# Finding the strain along [110] under uniaxial stress that gives LaOF (P4/nmm) a target minimum direct gap

Using VASP at the G0W0@PBE level, we search for the strain along [110] under uniaxial stress that brings the minimum direct gap of LaOF (P4/nmm) to 7.643 eV within 0.030 eV. All structures had previously been relaxed at the PBEsol level. Within this study, simulations are restricted to -3.6, -2.4, -1.2 and 0 %.

At 0 %, the initial calculation yields 7.979 eV. Starting from the outermost setting produced a result that was too high. This leaves one side of the range, and −1.2 % is tried next, giving 7.847 eV. From a straight line through the two latest results, the target lies near −3.1 %. We use −3.6 %, the closest setting, and obtain 7.460 eV. Following a straight line through the latest pair of runs points to roughly −2.5 %. The calculation at −2.4 % returns 7.661 eV. This value is within the tolerance, and the search stops here after four runs.